Here we search 10 crystals that contain potassium for one with a formation energy of −1.528 eV/atom, with a tolerance of 0.050 eV/atom. Each step is a MACE-MPA-0 calculation in MACE for a single candidate.

Here is the volume per atom for each candidate, as found in earlier calculations.

```
candidate  structure  volume per atom (Å³)
KAlSnO4         P31c                18.457
KTaBi2O6        P4mm                15.604
K2CdSe2O6       R-3m                17.159
KLaBi         I4/mmm                40.169
KNaTaNbO6       Pmmm                12.982
KNaTaNbO6       Pmm2                13.135
K2CO3           C2/c                16.720
KScTaAlO6       P4mm                11.883
K2NbCuO4       P-6m2                16.294
K4BiAsO5        Amm2                22.524
```

For crystals that contain potassium, earlier results suggest that a larger volume per atom usually goes with a higher formation energy. This helps us decide which candidate to try.

First up is KNaTaNbO6 (Pmmm), for which we obtain −2.690 eV/atom.

To bring the value up toward the target, we try K4BiAsO5, with a larger volume per atom of 22.524 Å³. The result is −1.494 eV/atom.

This crystal matches the target closely enough, and the search is complete.